At what pressure is the band gap of H2C4SN (P2_1/c) equal to 2.34 eV, within 0.02 eV? We settle this with rVV10 calculations in the unnamed plane-wave code. Only the settings 0, 1.5, 3, 4.5 and 6 GPa can actually be computed here.

The first run, at 0 GPa, gives 2.76 eV. We started at the edge of the range and landed too high. From here the search can only go one way, so we try 3 GPa. This gives 2.52 eV. Closer, but short of the target, so the next run is at 6 GPa, a bit further. Result: 2.35 eV. This lands close enough to 2.34 eV, and we stop.